Screening crystals that contain hafnium by band gap

We calculate the band gap of 12 crystals that contain hafnium one by one with PBEsol in VASP 6.6.1 until one reaches 1.9 eV within 0.2 eV. The crystal structures come from an earlier relaxation with PBE. For all candidates, the mean atomic mass is known in advance, as the following table shows.

```
candidate,structure,mean atomic mass (u)
HfO2,I4_1/amd,70
HfTa2Nb2N5,R3m,80
Zr3HfO8,P-4m2,48
Sr2ZrHfO6,P4/mcc,54
ZrHf3Ni7Ge6,R-3m,87
ZrHf3O8,Cmmm,63
Lu4HfSe4O4,C2/m,97
HfO2,rutile,70
Hf2InS3,P-3m1,95
BaSrHf2O6,Cmmm,68
BaHfSO2,P4/mmm,76
ZrHf2TaNbN5,Imm2,79
```

The choice follows a trend from earlier results for crystals that contain hafnium: where the mean atomic mass is higher, the band gap is mostly smaller. For the first candidate, ZrHf3Ni7Ge6, the calculation yields 0.0 eV. Since the result is too low, the next candidate has a lower mean atomic mass. We choose HfO2 (I4_1/amd) (70 u) and obtain 4.3 eV. Drawing a straight line through the two latest results, we expect the target at a mean atomic mass of about 79 u. We take ZrHf2TaNbN5, at 79 u the closest left, and obtain 0.0 eV. From a linear estimate through the last two results, the target lies at a mean atomic mass of about 75 u. The closest remaining crystal, BaHfSO2 (76 u), gives 2.0 eV. With this value within the tolerance, the search has found its crystal after four runs.